**Selection of films with (11-20) faces with a given ionisation energy**

We search 12 films with (11-20) faces for an ionisation energy of 5.00 eV, within 0.07 eV, calculating one candidate at a time with PBE in Quantum ESPRESSO 7.5. Earlier calculations give the band gap for every candidate, as shown in the following table.

| candidate | crystal structure | film | band gap (eV) |
|---|---|---|---|
| CsRbH2(11-20) | R-3m | 4.4 Å | 2.331 |
| MgHgS2(11-20) | R3m | 8.3 Å | 1.681 |
| Y2Se2S(11-20) | P-6m2 | 4.4 Å | 0.946 |
| In4AsP2N(11-20) | R3m | 4.1 Å | 1.499 |
| K2NaCl3(11-20) | P-3m1 | 4.3 Å | 4.526 |
| Hg5Te2Se2S(11-20) | R3m | 6.8 Å | 0.678 |
| YAgF4(11-20) | R-3m | 4.0 Å | 2.875 |
| ScInN2(11-20) | R-3m | 6.6 Å | 0.368 |
| PtTeSe(11-20) | P-3m1 | 3.9 Å | 0.299 |
| AlInAsP(11-20) | R3m | 8.2 Å | 1.362 |
| In5SbAsP3(11-20) | R3m | 6.5 Å | 0.616 |
| Al3GaSb2P2(11-20) | R3m | 10.4 Å | 0.638 |

Since earlier results for films with (11-20) faces mostly pair a larger band gap with a higher ionisation energy, the candidates are chosen accordingly.

1. The search begins with YAgF4(11-20). Its ionisation energy is 6.71 eV.
2. The value is too high, so we turn to In5SbAsP3(11-20), whose band gap is smaller at 0.616 eV. Its result is 5.02 eV.

With a result inside the tolerance, this is the crystal sought, found after two runs.